Let's find a crystal among 12 films with (010) faces whose electron affinity is 3.43 eV, within 0.09 eV. We run CP2K with LDA on one candidate at a time. These calculations use structures that were relaxed with a different method, PBEsol. Earlier calculations give us the band gap of every candidate, as listed here:

```
candidate	crystal structure	film	band gap (eV)
B4PN3(010)	Cm	6.8 Å	2.058
Mg4ZnO5(010)	Immm	4.2 Å	2.563
CaZrS3(010)	Pnma	5.5 Å	1.632
Al5InAs3P3(010)	Cm	17.9 Å	0.893
GaInN2(010)	–	12 Å, In at the surface	0.541
Si4GeSn(010)	Imm2	4.0 Å, H-capped	1.577
ZnGeN2(010)	P2_1/c	12.7 Å	1.624
Sc2InN3(010)	Immm	9.1 Å	1.102
K3Na2Cl5(010)	Immm	12.1 Å	4.774
Ga4InAs2P3(010)	Cm	5.9 Å	0.265
AlBN2(010)	Pmc2_1	5.0 Å	1.997
AlGa2AsP2(010)	Cm	7.8 Å	1.097
```

We can use a trend from earlier results: among films with (010) faces, when the band gap goes up, the electron affinity mostly goes down. So when the electron affinity should be smaller, we pick a candidate whose band gap is larger.

We start with Al5InAs3P3(010), and its electron affinity comes out as 4.47 eV.

The result exceeds the target. The next choice, AlBN2(010), has a larger band gap of 1.997 eV and gives 3.39 eV.

This is the crystal we were looking for, so the search ends here.